Calculations with MS2 in VASP are run on 14 crystals that contain sulfur, one after the other, until one has a band gap of 1.878 eV within 0.090 eV. The crystal structures were relaxed beforehand with r2SCAN.

For each candidate, the mean atomic mass is known in advance. The values are:

| candidate | structure | mean atomic mass (u) |
|---|---|---|
| K2Bi4S7 | C2/c | 87.58 |
| Zn2CdSeS2 | I-4m2 | 64.38 |
| Cd4Te2SeS | P3m1 | 101.98 |
| Li4SiGeS6 | P1 | 26.74 |
| MgCdSeS | P3m1 | 61.94 |
| Mg2CdSe2S | Cmc2_1 | 58.50 |
| Ag3PS3 | R3c | 64.39 |
| HfSnS4 | Imma | 70.91 |
| SnS2 | I-42d | 60.94 |
| Cd6SeS5 | Cm | 76.14 |
| Ag3BiS3 | R3c | 89.82 |
| Cu3PS3 | R3c | 45.40 |
| BeAg2SnS4 | I-42m | 58.96 |
| CdHgTeS | Pmm2 | 118.16 |

Among crystals that contain sulfur, earlier results link a higher mean atomic mass to a smaller band gap in most cases. We use this to choose.

A first calculation on Li4SiGeS6 gives 3.159 eV. Too high. Next is SnS2, whose mean atomic mass is higher at 60.94 u. The result is 2.432 eV. The linear estimate for the mean atomic mass is about 87.00 u. K2Bi4S7 comes closest among the remaining candidates, at 87.58 u. Result: 1.558 eV. A straight line through the last two results puts the target at a mean atomic mass of about 77.83 u. Of those left, Cd6SeS5 is nearest, with 76.14 u. It gives 1.340 eV. Contrary to the rule of thumb, the result for Cd6SeS5 moved away from the target. The mean atomic mass is not the only factor here. We go on. To bring the value up, a crystal with a lower mean atomic mass is chosen. This is MgCdSeS (61.94 u), which gives 1.836 eV. This crystal is the one that was looked for.